Volume per atom of Zr2Br3Cl5 (P1) as a function of biaxial strain in the (001) plane

Question: at which biaxial strain in the (001) plane does the volume per atom of Zr2Br3Cl5 (P1) reach 29.77 Å³, within 0.07 Å³? Calculations with PET-MAD-S 1.6+D3(BJ) in UPET answer it. Runs can be made only at -2, -1, 0, +1 and +2 %. Settings in between cannot be run.

Start at 0 %. Result: 29.40 Å³. Because stretching a crystal usually gives it more volume and the current value is too low, the next setting to try is +2 %. This yields 30.16 Å³. A straight line through the last two runs reaches the target at about +1.0 %. The nearest available setting is +1 %. It gives 29.77 Å³. This lies within the tolerance. The search ends.